We seek the pressure that brings the density of Ca2ClF3 (R3m) to 2.95 g/cm³. The tolerance is 0.01 g/cm³. Calculations use PBE in Quantum ESPRESSO. Calculations are available only at 0, 2, 4 and 6 GPa.

The first run, at 2 GPa, gives 2.85 g/cm³. Because pressure raises the density, a result that is too low points to 4 GPa. That setting gives 2.95 g/cm³. The result lies within the tolerance. The search ends after two runs.